The aim is to identify, from 9 films that contain gallium, a crystal whose electron affinity equals 5.06 eV with a tolerance of 0.02 eV. Candidates are calculated one after another with r2SCAN+D3(BJ) in VASP. Prior to these calculations, all structures were relaxed using PBEsol.

Previously computed values of the band gap are collected for all candidates in the following table.

| candidate | crystal structure | film | band gap (eV) |
|---|---|---|---|
| Ga3SbAs2(100) | I-4m2 | 8.2 Å | 0.9 |
| Al2Ga2InP5(100) | I-4m2 | 5.9 Å | 0.4 |
| GaInS2(100) | Pmn2_1 | 7.5 Å | 1.7 |
| Ga3AsP2(110) | Cmc2_1 | 11.4 Å | 1.6 |
| GaInSb2(11-20) | P3m1 | 8.9 Å | 1.1 |
| Al3GaSb4(11-20) | R3m | 10.9 Å | 0.7 |
| AlGaO3(100) | – | 12 Å, Al at the surface | 3.9 |
| AlGa2InO6(100) | – | 12 Å, In at the surface | 3.0 |
| Al2GaSb2As(100) | Imm2 | 8.5 Å | 1.1 |

Previous results for films that contain gallium reveal an inverse correlation: those with a larger band gap mostly exhibit a smaller electron affinity. This informs the order of evaluation.

1. The first candidate, GaInS2(100), gives an electron affinity of 4.40 eV.
2. With the value too low, a smaller band gap is sought, and Al2Ga2InP5(100) (0.4 eV) is selected. It returns 5.05 eV.

With 5.05 eV, Al2Ga2InP5(100) satisfies the target of 5.06 eV after two runs.